The goal is a minimum direct gap of 11.981 eV for LiF (wurtzite), within 0.004 eV. We change the biaxial strain in the (11-20) plane and calculate the minimum direct gap with G0W0@PBE, using VASP 6.6.1. The structures used here come from an earlier relaxation with PBEsol, which is another method. Only the settings -2, -1, 0, +1 and +2 % can be used for the runs.

The search starts at -1 %, with a result of 12.026 eV. The value is too high. We do not yet know the direction. A second run at +1 % gives 11.981 eV. With 11.981 eV at +1 %, the target is met. In total we made two runs.